Target: a maximum gap near the Fermi level of 1.61 eV, within 0.20 eV. Candidates: 11 silicon-doped crystals. Method: r2SCAN+rVV10 in the unnamed plane-wave code, one calculation at a time. Each candidate has a known distance to the site's neighbours from earlier work. The values are these:

```
candidate   crystal structure                      defect  mean distance to neighbours (Å)
GeSb4Te7                P-3m1  Si-doped, cell of 48 atoms                             2.97
AlGa2In3N6                 Cm  Si-doped, cell of 36 atoms                             1.79
CdS               zinc blende  Si-doped, cell of 32 atoms                             2.51
Ga3InTeSe3               P3m1  Si-doped, cell of 32 atoms                             2.39
Li2GeO3                Cmc2_1  Si-doped, cell of 36 atoms                             1.65
Al2PbO4                  Ama2  Si-doped, cell of 42 atoms                             1.63
Ga3In2As5                 R3m  Si-doped, cell of 30 atoms                             2.38
LaYAl2O6                  R32  Si-doped, cell of 40 atoms                             1.80
In2Ge2O7                Fd-3m  Si-doped, cell of 44 atoms                             1.79
Y2CN2O2              P6_3/mmc  Si-doped, cell of 42 atoms                             1.57
In2O3                    R-3c  Si-doped, cell of 30 atoms                             1.86
```

In silicon-doped crystals, the maximum gap near the Fermi level is mostly smaller where the distance to the site's neighbours is larger. Earlier results show this, and we use it to choose.

For Si-doped Al2PbO4, the first candidate, the calculation gives 4.19 eV.

Too high. Next comes a crystal with a larger distance to the site's neighbours, Si-doped Ga3In2As5 (2.38 Å). Result: 0.28 eV.

The last result is too low. So a crystal with a smaller distance to the site's neighbours is next: Si-doped In2O3, with 1.86 Å. It gives 1.59 eV.

The result is within the tolerance. The search ends with this crystal.